This section looks for the biaxial strain in the (001) plane at which the density of Al4CuRu (P4/mmm) comes to 4.725 g/cm³ (to within 0.006 g/cm³). The calculations use LDA in GPAW 26.7.0. The choice of settings is limited to 0, +0.75, +1.5 and +2.25 %, and no further values can be calculated.

Starting at 0 %, we obtain 4.763 g/cm³. As things stand the result is too high. We know that stretching a crystal usually lowers its density, and this points towards +0.75 %. That setting gives 4.728 g/cm³. That is close enough to the target to count, and the search ends here.